Our question: which of 15 crystals that contain tungsten has a mean nearest-neighbour distance of 2.0114 Å, within 0.0300 Å? We calculate the mean nearest-neighbour distance for one candidate at a time, with PET-OMAD-S in UPET 0.3.1. Below is the known mean atomic mass of each candidate.

\begin{tabular}{lrr}
\hline
candidate & structure & mean atomic mass (u) \\
\hline
NbW3 & Fm-3m & 161.1 \\
ReW2O9 & Cmmm & 58.2 \\
WSnO4 & Cmmm & 61.1 \\
TaWMo & Amm2 & 153.6 \\
TiWC & P3m1 & 81.2 \\
NbWSi4 & C2/m & 64.8 \\
TaWMo2As4 & Pmm2 & 107.0 \\
WMoGe2 & P2\_1 & 106.3 \\
W2Si3 & I4/mmm & 90.4 \\
Al5W3 & P4/mmm & 85.8 \\
AlWN2 & P-6m2 & 59.7 \\
TaNbWC3 & P3m1 & 82.3 \\
NbW2Si6 & C222 & 69.9 \\
WMoCO & P3m1 & 77.0 \\
Ta3W3B2P2 & Amm2 & 117.8 \\
\hline
\end{tabular}

We can use a trend seen in crystals that contain tungsten. Those with a higher mean atomic mass mostly have a larger mean nearest-neighbour distance.

Our first calculation is for TaNbWC3. It gives 2.1957 Å.

Since the value exceeds the target, the next candidate should have a lower mean atomic mass. This is WSnO4, at 61.1 u, which yields 2.0079 Å.

We have found the crystal we were looking for. The search is over.